**The lattice parameter a of RbKAl2H8 (Cmmm) as a function of the share of Al replaced by Ga**

We seek the share of Al replaced by Ga at which RbKAl2H8 (Cmmm) has a lattice parameter a of 7.3061 Å. A deviation of 0.0300 Å is accepted. The lattice parameter a is calculated with PBEsol, using GPAW 26.7.0. Calculations are available only at the following settings: 0, 25, 50, 75 and 100 %.

The first run, at 0 %, gives 7.0862 Å. The value from the first run is too low. That run used the outermost setting, so nothing lies further in that direction. We therefore turn to 50 %, and obtain 7.2398 Å. On a linear estimate, the target lies at about 72 %. The nearest setting we can use is 75 %. There the value is 7.3945 Å. No available setting meets the target. The results for 50 % and 75 % enclose 7.3061 Å, yet both fall outside the tolerance. Of these, 50 % comes nearest, with 7.2398 Å. Linear interpolation places the target at about 61 %.

All runs are collected in the following table. They appear in the order of calculation.

```
share replaced (%)	a (Å)
0	7.0862
50	7.2398
75	7.3945
```